Question: at which biaxial strain in the (001) plane does the density of MnFeCo2Ni4 (Pmm2) reach 8.95 g/cm³, within 0.01 g/cm³? Answered by calculations with PBEsol in VASP 6.6.1. Available settings for the runs: 0, +0.75, +1.5 and +2.25 %. No other values can be run.

Initial setting 0 %. Result: 9.07 g/cm³.

Value too high at this point. Because stretching a crystal usually lowers its density, the correction points toward +1.5 %. Run at +1.5 %: 8.95 g/cm³. The run at +1.5 % gives 8.95 g/cm³, which meets the target. Runs made: two runs.